Matching a wanted minimum optical phonon frequency within crystals of space group C2: a computational search

Using SevenNet with SevenNet-l3i5, we calculate the minimum optical phonon frequency of 11 crystals of space group C2, one at a time, until one reaches 106.68 cm⁻¹ within 3.00 cm⁻¹. For each candidate, the bulk modulus is already known from earlier calculations:

| candidate | bulk modulus (GPa) |
|---|---|
| K4IrRuO6 | 94 |
| CaZn2O3 | 102 |
| Ga3In2As5 | 53 |
| Ga3In2N5 | 152 |
| Ga3In2Sb5 | 31 |
| Cu2As2O7 | 56 |
| TiNbSi2Ge2 | 138 |
| Ti2GeO6 | 15 |
| Lu2TaNbO8 | 153 |
| AlGa3Ag4Te8 | 39 |
| Ga3In2P5 | 63 |

In earlier results for crystals of space group C2, candidates with a higher bulk modulus were mostly those with a higher minimum optical phonon frequency. This informs which one we try next. The first candidate is Ga3In2Sb5, with a minimum optical phonon frequency of 48.38 cm⁻¹. The value is too low, and CaZn2O3, having a higher bulk modulus of 102 GPa, is therefore examined. It gives 105.91 cm⁻¹. With this result the crystal meets the target of 106.68 cm⁻¹, and we stop after two runs.